# Density of AuBiSe2 (P3m1) as a function of pressure

We look for the pressure that brings the density of AuBiSe2 (P3m1) to 8.22 g/cm³. A deviation of 0.10 g/cm³ is allowed. The method is PBEsol, in VASP. The choice of setting is limited to 0, 2, 4 and 8 GPa.

We begin at 2 GPa and get 8.70 g/cm³. So far the value is too high. Since pressure raises the density, we move to 0 GPa. The result is 8.17 g/cm³. This is within the tolerance of the target value. We stop here after two runs.